**The pressure at which MnZnAlCu (P4mm) reaches the maximum atomic spin moment I was after**

For MnZnAlCu (P4mm), I searched for the pressure that sets its maximum atomic spin moment to 2.345 μB, within 0.020 μB, using PBE in Quantum ESPRESSO 7.5. Only the following settings could be computed: 0, 4, 8 and 12 GPa.

At 0 GPa, the result is 2.560 μB. At the edge of the available range, the first setting gives a value above the target. The search is thus restricted to one side. Setting 4 GPa is tried next and yields 2.450 μB.

Drawing a straight line through the last two results, I expect the target near 7.8 GPa. I ran the closest available setting, 8 GPa, and got 2.357 μB. Since this is within the tolerance, there was no need for another run.